**Finding the pressure that gives Ga3PN2 (P6_3mc) a target density**

For Ga3PN2 (P6_3mc), the pressure is varied until the density reaches 5.530 g/cm³ within 0.010 g/cm³. Each run is a PBEsol calculation in VASP 6.6.1. Results are available for 0, 1.5, 3 and 6 GPa, and nowhere in between.

The first run, at 0 GPa, gives 5.307 g/cm³. So far the result is too low, and pressure raises the density. This points to 3 GPa as the next setting. It gives 5.424 g/cm³. A straight line through the last two runs reaches the target at about 5.7 GPa. The nearest available setting is 6 GPa, which gives 5.534 g/cm³. That result is close enough to 5.530 g/cm³, and the search stops after three runs.